**A target mean nearest-neighbour distance among crystals that contain germanium**

A mean nearest-neighbour distance of 2.4516 Å, to within 0.0100 Å, is wanted from among 10 crystals that contain germanium. The mean nearest-neighbour distance is worked out in VASP with r2SCAN, one crystal at a time. Below are the candidates and their already known mean atomic mass.

```
candidate,structure,mean atomic mass (u)
CoW2Si3Ge3,I4mm,81.0
Ti3WSi5Ge3,P2,57.1
Si3Ge4Sn,Amm2,61.7
Zr3TaGe2C2,Cmm2,78.0
PdPt3Si2Ge2,Pm,111.6
Cs4Ge3S3,Fmm2,84.6
Si11Ge,P-4m2,31.8
Mg2TiGeO6,Cc,26.5
CoNi3Si2Ge2,Pm,54.6
TiCoGe,P-62m,59.8
```

Earlier results suggest a rule for crystals that contain germanium. Those with a higher mean atomic mass mostly show a larger mean nearest-neighbour distance, and the next candidate is picked accordingly. CoNi3Si2Ge2 is calculated first and gives 2.2861 Å. The result falls short. Choosing a higher mean atomic mass leads to Zr3TaGe2C2 (78.0 u), which gives 2.2053 Å. For Zr3TaGe2C2, the result moved away from the target rather than towards it. Mean atomic mass is therefore not the whole story. The search continues. Since the value is too low, PdPt3Si2Ge2 is chosen for its higher mean atomic mass of 111.6 u. Its result is 2.4517 Å. The crystal matches the target of 2.4516 Å, so no further crystals need checking.